### Strain along [100] under uniaxial stress as a control parameter for the volume per atom of AlIn4As5 (I-4m2)

This section describes a search for the strain along [100] under uniaxial stress that brings the volume per atom of AlIn4As5 (I-4m2) to 28.04 Å³, with a tolerance of 0.01 Å³. All runs use MACE-MPA-0 in MACE 0.3.16. Runs are possible at the following settings only: -2.4, -1.6, -0.8 and 0 %.

The first run is made at -1.6 % and gives 28.13 Å³. The next setting is -2.4 %, since the value so far is too high and stretching a crystal usually gives it more volume. The run with -2.4 % returns 28.04 Å³. The target is thereby met within the tolerance, so no further runs are made.